A step-by-step screen of films that contain sulfur for a wanted work function

Our question is which of 16 films that contain sulfur has a work function of 3.9 eV, allowing a tolerance of 0.1 eV. We calculate the work function with r2SCAN in the unnamed code, one candidate after another.

Earlier calculations have already provided the mean nearest-neighbour distance for every candidate, as shown in the table below.

| candidate | crystal structure | film | mean nearest-neighbour distance (Å) |
|---|---|---|---|
| CuSiAsS(11-20) | R3m | 5.6 Å | 2.21 |
| Sn2SeS(11-20) | R-3m | 10.5 Å | 2.78 |
| NiSbS(001) | P2_13 | 8.8 Å | 2.36 |
| Mo10S2O13(10-11) | – | 10 Å, S at the surface | 2.06 |
| Cu2PS4(100) | I-42m | 13.3 Å | 2.10 |
| Ti3Nb3S2O10(010) | – | 10 Å, S at the surface | 1.98 |
| CoMo2S4(110) | C2/m | 9.2 Å | 2.29 |
| Ti3Ir3S2O10(100) | – | 10 Å, S at the surface | 1.99 |
| CoS(10-10) | NiAs type | 14.3 Å | 2.26 |
| NiS(11-20) | R3m | 18.8 Å | 2.21 |
| Cu4BiAs3S4(001) | – | 11 Å, Bi at the surface | 2.25 |
| Sn4S5(001) | I4/m | 8.3 Å | 2.66 |
| TiS(10-10) | NiAs type | 8.5 Å | 2.38 |
| Sr2FeCuSO3(100) | P4/nmm | 9.6 Å | 2.15 |
| ZrS(10-10) | NiAs type | 11.6 Å | 2.58 |
| Pd4As4Se3S(110) | – | 9 Å, S at the surface | 2.38 |

Earlier work on films that contain sulfur shows a trend that helps here, since a larger mean nearest-neighbour distance tends to come with a smaller work function. Following this trend, we can pick the next candidate more sensibly.

For CuSiAsS(11-20), the first candidate, the result is 5.4 eV.

To bring the value down toward the target, we pick a crystal with a larger mean nearest-neighbour distance, namely ZrS(10-10) with 2.58 Å. It yields 3.6 eV.

This is too low, so we next try a crystal with a smaller mean nearest-neighbour distance: TiS(10-10), whose mean nearest-neighbour distance is 2.38 Å. It gives 3.9 eV.

That is close enough to 3.9 eV, which makes this crystal the one we wanted. We needed three runs to find it.